## Screening crystals that contain calcium by basal-plane lattice thermal conductivity at 300 K

Which of 11 crystals that contain calcium has a basal-plane lattice thermal conductivity at 300 K of 2.75 W/(m K), within 0.30 W/(m K)? We calculate the basal-plane lattice thermal conductivity at 300 K with PBEsol in Quantum ESPRESSO, one candidate after another.

Earlier calculations give the Debye temperature of each candidate, as the following table lists.

| candidate | structure | elastic Debye temperature (K) |
|---|---|---|
| CaGeO3 | R-3c | 411.42 |
| CaClF | P4/nmm | 399.46 |
| CaCd2As2 | P-3m1 | 268.01 |
| CaSiO3 | R-3c | 489.56 |
| CaCd2P2 | P-3m1 | 325.83 |
| SrCaO2 | P4/mmm | 524.27 |
| CaMgO2 | R-3m | 727.92 |
| CaLi2GeO4 | I-42m | 538.56 |
| SrCaS2 | P4/mmm | 386.39 |
| CaLi2SiO4 | I-42m | 661.72 |
| Ca2ZnN2 | I4/mmm | 478.48 |

The choice follows a trend from earlier results for crystals that contain calcium: where the Debye temperature is higher, the basal-plane lattice thermal conductivity at 300 K is mostly higher as well. For the first candidate, Ca2ZnN2, the calculation yields 9.79 W/(m K). To bring the result down, we take a crystal with a lower Debye temperature, namely CaCd2As2 at 268.01 K. Its result is 2.57 W/(m K). The result matches the target within the tolerance, which identifies this crystal as the one sought.